The share of Ga replaced by In at which GaS (P6_3/mmc) reaches the wanted mean nearest-neighbour distance

In this part we want to find the share of Ga replaced by In at which the mean nearest-neighbour distance of GaS (P6_3/mmc) reaches 2.3498 Å, within 0.0080 Å. To answer this we ran calculations with PET-OMat-S+D3(BJ) in UPET 0.3.1. The runs were limited to 0, 25, 62.5, 87.5 and 100 %, so no other settings were available to us.

The run at 62.5 % comes out at 2.4202 Å. The result is too high. With only one point the direction is unclear, so we checked 0 % as well: 2.3449 Å. This meets the target of 2.3498 Å within the tolerance, which ends the search. Between the runs we made, exactly 2.3498 Å should be reached near 4.1 %.